The in-plane stress of TiO2 (P4_2/mnm) is to reach -2.372 GPa, within 0.500 GPa, by choice of the biaxial strain in the (001) plane. Runs use PBE in SIESTA. Calculations can be run at -1.5, -0.75, +0.75 and +1.5 % only.

Starting at +1.5 % gives 4.775 GPa. So far the result is too high, and because more stretching needs more tensile stress, the search moves to +0.75 %: 2.539 GPa. Taking the last two runs as a straight line, the target falls at about -0.90 %. The closest setting available, -0.75 %, yields -2.580 GPa. This meets the target within the tolerance. The search ends after three runs.